This workflow searches 13 crystals that contain arsenic for a band gap of 0.341 eV, accepting results within 0.050 eV. Each candidate is calculated in turn with LDA in FLEUR MaX-R8.1. All structures were first relaxed with r2SCAN and then used unchanged in the calculations.

The candidates, with their known values of mean atomic mass, are as follows.

| candidate | mean atomic mass (u) |
|---|---|
| Al4As3P (Amm2) | 45.5 |
| Al4As3P (P-43m) | 45.5 |
| Ni5SiAs (P4/mmm) | 56.6 |
| InAs (zinc blende) | 94.9 |
| LiZnAs (half-Heusler) | 49.1 |
| B2AsP (P-4m2) | 31.9 |
| MnFeAs (P-62m) | 61.9 |
| CaZn2As2 (P-3m1) | 64.1 |
| GaAlAs2 (R3m) | 61.6 |
| In2AsP (P3m1) | 83.9 |
| GaBAs2 (R3m) | 57.6 |
| TaNbAs2 (Imm2) | 105.9 |
| Al3Ga2As3P2 (R3m) | 50.7 |

The search draws on a trend seen in earlier results for crystals that contain arsenic, where a higher mean atomic mass mostly comes with a smaller band gap.

1. First, Al4As3P (P-43m) is calculated, giving 1.249 eV.
2. Too high. The next choice is In2AsP, whose mean atomic mass of 83.9 u is higher, and it yields 0.000 eV.
3. The result lies below the target. We therefore move to a lower mean atomic mass and try CaZn2As2 (64.1 u), which gives 0.293 eV.

With this result inside the tolerance, the crystal sought has been found.